One candidate at a time, revTPSS calculations in VASP give the band gap of 8 crystals of 5 elements until one reaches 0.607 eV, within 0.100 eV.

The formation energy of every candidate is known from earlier calculations and listed below.

| candidate | structure | formation energy (eV/atom) |
|---|---|---|
| AlIn3SbAsP2 | Pm | -0.1436 |
| Mg4Si2GeSnN8 | P1 | -0.8657 |
| Mg4HfSi2SnN8 | P1 | -1.0407 |
| ZrHfTi2Si4Ge4 | C222 | -0.6267 |
| HfTa2NbV2C4 | Pm | -0.6388 |
| Al3InSbAsP2 | Pm | -0.2896 |
| Mg2ZnCdS2O2 | Pm | -1.4316 |
| Ti2PdPtSiGe | P-4m2 | -0.7389 |

Among crystals of 5 elements, those with a higher formation energy mostly have a smaller band gap, according to earlier results. The choice follows that.

The first candidate is HfTa2NbV2C4. Its band gap comes out as 0.000 eV. The last result is below the target, so the search moves to a lower formation energy. Mg4Si2GeSnN8, with -0.8657 eV/atom, gives 2.697 eV. A straight line through the last two results puts the target at a formation energy of about -0.6899 eV/atom. Closest among those left is Ti2PdPtSiGe (-0.7389 eV/atom), which gives 0.850 eV. The search ends without a match. Judging by the results so far and the rule behind the search, the wanted crystal should have a formation energy between -0.7389 eV/atom and -0.6388 eV/atom. None of the untried candidates falls in that range. The closest result was that of Ti2PdPtSiGe, at 0.850 eV.